The question is at which biaxial strain in its plane the mean nearest-neighbour distance of MoTe2 (single layer) reaches 2.717 Å, within 0.001 Å. Calculations with PBEsol in VASP answer it. No runs can be made at settings other than 0, +0.8, +1.6 and +3.2 %.

At +0.8 %, the first run gives 2.721 Å.

Status: the value is too high. Known relation: stretching a crystal usually moves its atoms apart. Next setting: 0 %. Result: 2.717 Å. The setting 0 % gives 2.717 Å. The target is met after two runs.